Calculations with r2SCAN in VASP are used to find out which biaxial strain in the (001) plane brings the mean nearest-neighbour distance of RuGe2 (Cmce) to 2.518 Å, to within 0.001 Å. No settings other than -2, -1, 0, +1 and +2 % can be used in the calculations.

The search starts at +1 %, where the result is 2.534 Å. Because stretching a crystal usually moves its atoms apart, and the value at this point is too high, it makes sense to move to 0 %. This run gave 2.528 Å. Drawing a straight line through the last two results puts the target at about -1.7 %. The closest available setting is -2 %, and there the value is 2.519 Å. This is within the tolerance of the target, so the search ends here.